### Screening of crystals of space group P3m1 that contain tellurium for a chosen density

The question here is which of 11 crystals of space group P3m1 that contain tellurium has a density of 8.4 g/cm³, within 0.2 g/cm³. I calculated the density for one candidate at a time with PET-MAD-S 1.6 in UPET. The search draws on the known mean atomic mass of each candidate, given in this table.

| candidate | mean atomic mass (u) |
|---|---|
| Mg3Zn3Te5Se | 82.2 |
| MgBeHg2Te4 | 118.1 |
| Zn5HgTe5S | 99.8 |
| Na2Li2TeSe3 | 53.0 |
| Mg4TeSe3 | 57.7 |
| Cd2HgTe3 | 134.7 |
| Ge8Sn4Te8SeS3 | 93.8 |
| Mg4Te3Se | 69.9 |
| CdPbTeS | 119.8 |
| PtTeSe | 133.9 |
| Au2Ge2Te5 | 130.8 |

Earlier results for crystals of space group P3m1 that contain tellurium show that those with a higher mean atomic mass mostly have a higher density, and I used this to guide the choice.

1. I began with Mg3Zn3Te5Se, which gave 4.5 g/cm³.
2. The value was too low. PtTeSe has a higher mean atomic mass (133.9 u) and gave 9.2 g/cm³.
3. I estimated the required mean atomic mass at about 125.1 u with a straight line through the last two points. CdPbTeS, at 119.8 u, was the closest match left and gave 5.8 g/cm³.
4. A straight line through the last two results put the target at a mean atomic mass of about 130.6 u. Of the remaining candidates, Au2Ge2Te5 came nearest (130.8 u) and gave 8.4 g/cm³.

The calculation for Au2Ge2Te5 gave 8.4 g/cm³, which meets the target of 8.4 g/cm³.